We seek a crystal with a transverse speed of sound of 3.0 km/s, within 0.1 km/s, among 15 crystals that contain antimony. Each candidate is calculated in turn with MACE-MPA-0, using MACE.

Previous calculations have determined the mean nearest-neighbour distance of all candidates. The table gives these results.

| candidate | mean nearest-neighbour distance (Å) |
|---|---|
| Ta2SbAsO8 (P1) | 1.921 |
| Ga4InSb4P (I-4) | 2.562 |
| RhIr3Sb4Se4 (R3) | 2.582 |
| LaCd2SbO6 (R-3) | 2.106 |
| Al3BSb2As2 (Amm2) | 2.370 |
| Ba2TaSbO6 (P4/mmm) | 2.244 |
| LaZn2SbO6 (R-3) | 2.059 |
| GaIn3SbAs3 (Pmm2) | 2.630 |
| Al2Ga2Sb3P (P-4m2) | 2.587 |
| Al2GaB3Sb6 (P3m1) | 2.410 |
| Ga3InSb4 (Pmm2) | 2.707 |
| GaB5Sb2As4 (Cm) | 2.144 |
| K2SrSb2O7 (I4/mmm) | 2.182 |
| NaSbS2 (R-3m) | 2.830 |
| TiSbO3 (R3m) | 2.017 |

Earlier results for crystals that contain antimony show that the mean nearest-neighbour distance and the transverse speed of sound mostly move in opposite directions. This trend guides the choice of candidates.

1. First, Al2Ga2Sb3P is examined. Its transverse speed of sound is 2.5 km/s.
2. The result is below the target. Moving to a smaller mean nearest-neighbour distance leads to GaB5Sb2As4, whose mean nearest-neighbour distance is 2.144 Å. The calculation gives 2.9 km/s.

This crystal is therefore the one sought, and the search ends.